Find, with PET-OMAD-S in UPET 0.3.1, the biaxial strain in the (0001) plane that gives Al2SbAs (P3m1) a maximum zone-centre phonon frequency without LO shift of 338 cm⁻¹ within 1 cm⁻¹. Only the settings -2, -1, 0, +1 and +2 % are available for runs.

First, at 0 %, the result is 344 cm⁻¹. This is too high. To find the direction, a second run at +1 % gives 342 cm⁻¹. A linear estimate puts the target at about +3.0 %, so +2 % is next and gives 338 cm⁻¹. This matches 338 cm⁻¹ within the tolerance. The search ends after three runs.